Aim of this series: the biaxial strain in the (001) plane giving Si3N4 (Fd-3m) a density of 4.02 g/cm³ within 0.01 g/cm³, found from runs with PBEsol in Quantum ESPRESSO. Settings available for the runs: -1.6, -0.8, 0, +0.8 and +1.6 %. Nothing in between could be run.

A first calculation at +1.6 % gave 3.94 g/cm³.

Since the value was too low and stretching a crystal usually lowers its density, the setting was moved to 0 %. That run gave 4.02 g/cm³.

That met the target within the tolerance. The search was closed after two runs.